# The biaxial strain in the (100) plane at which TiSi2O6 (C2) attains a specified density

For TiSi2O6 (C2), the question is which biaxial strain in the (100) plane yields a density of 2.564 g/cm³, within 0.008 g/cm³. The answer is sought through PBE calculations performed with SIESTA. The admissible settings are limited to -1, 0, +1 and +2 %.

The first run, at 0 %, gives 2.538 g/cm³.

At this stage the result is too low. It is known that stretching a crystal usually lowers its density. The search therefore moves to −1 %, where the value is 2.579 g/cm³. The results for the adjacent settings −1 % and 0 % enclose the target of 2.564 g/cm³, yet both lie outside the tolerance. The search thus ends without a match. The better of the two is −1 %, at 2.579 g/cm³. Linear interpolation between the results indicates a crossing at about −0.6 %.